The task is to find which of 11 crystals that contain mercury has a Young's modulus of 47 GPa, within 1 GPa. We calculate the Young's modulus for one candidate at a time with PET-OMat-S in UPET.

Earlier calculations give the mean nearest-neighbour distance for each of the candidates, as listed below.

| candidate | structure | mean nearest-neighbour distance (Å) |
|---|---|---|
| Mg3Hg3Se5S | Cm | 2.582 |
| ZnHgSeS | P4/mmm | 2.736 |
| MgHgW2O8 | P2 | 1.939 |
| Hg5SeS4 | I-4m2 | 2.612 |
| HgS | wurtzite | 2.598 |
| Ga2HgSe4 | I-4 | 2.495 |
| HgPb4Se5 | I4/mmm | 3.006 |
| GdMgHgPt | F-43m | 3.033 |
| CaHgSn2 | P4/mmm | 3.324 |
| Cd3Hg3SeS5 | Cm | 2.590 |
| AlHgSbSe | R3m | 2.575 |

For crystals that contain mercury, earlier results suggest that the mean nearest-neighbour distance and the Young's modulus move in opposite directions: a larger mean nearest-neighbour distance mostly means a lower Young's modulus. The choice of candidate follows this rule.

1. Our first candidate, Mg3Hg3Se5S, gives a Young's modulus of 41 GPa.
2. Since the result is too low, the next candidate should have a smaller mean nearest-neighbour distance. We take Ga2HgSe4 (2.495 Å) and get 46 GPa.

With this result, the crystal we were after has been found.